For 14 crystals that contain aluminium, the band gap is computed one by one with PBEsol using Quantum ESPRESSO, until a value of 0.5 eV within 0.1 eV is found. The table below lists the candidates together with their formation energy, as obtained in earlier calculations.

```
candidate	structure	formation energy (eV/atom)
Al3Ga2AsP4	Cm	-0.476
YAlS3	Imma	-1.511
Sc2Al3InN6	P31m	-1.250
AlGa2In2As5	Cm	-0.280
Al5Sb2As2P	R3m	-0.288
Al3NiCu	I4mm	-0.300
AlGaB2O6	R-3	-2.509
Al8BC5	R-3m	-0.050
Li3AlGa2SO5	P1	-1.995
AlIn5As5P	Pm	-0.228
Ti2AlNi2Sb	R3m	-0.592
CaLaAlO4	I4mm	-3.287
AlGa5Sb3P3	R3	-0.176
AlInHgSe4	I-4	-0.550
```

The choice is guided by earlier results for crystals that contain aluminium, in which the band gap is mostly smaller where the formation energy is higher. A first calculation is made for AlGaB2O6, giving 5.0 eV. As the value lies above the target, Al8BC5 is selected, having a higher formation energy of −0.050 eV/atom. It gives 0.0 eV. A straight line through the last two results puts the target at a formation energy of about −0.296 eV/atom. Of the candidates left, Al3NiCu comes nearest, at −0.300 eV/atom. It gives 0.0 eV. As the value lies below the target, Ti2AlNi2Sb is selected, having a lower formation energy of −0.592 eV/atom. It gives 0.5 eV. The crystal looked for is thus identified, its result matching the target of 0.5 eV.